## Finding the biaxial strain in the (100) plane that gives NiPtSiGe (Pmn2_1) a prescribed density

Calculations with PBEsol in SIESTA are used to determine the biaxial strain in the (100) plane at which the density of NiPtSiGe (Pmn2_1) equals 10.238 g/cm³, within 0.006 g/cm³. The settings at which a calculation may be performed are restricted to 0, +0.75, +1.5 and +2.25 %.

At 0 %, the calculation yields 10.340 g/cm³. It is known that stretching a crystal usually lowers its density. With the current value too high, the setting is therefore moved to +0.75 %, and 10.287 g/cm³ is obtained. If the last two points are joined by a straight line, the target is met at roughly +1.44 %. At +1.5 %, the nearest setting that can be used, the result is 10.234 g/cm³. The target of 10.238 g/cm³ is thus met within the tolerance, and the search is complete after three runs.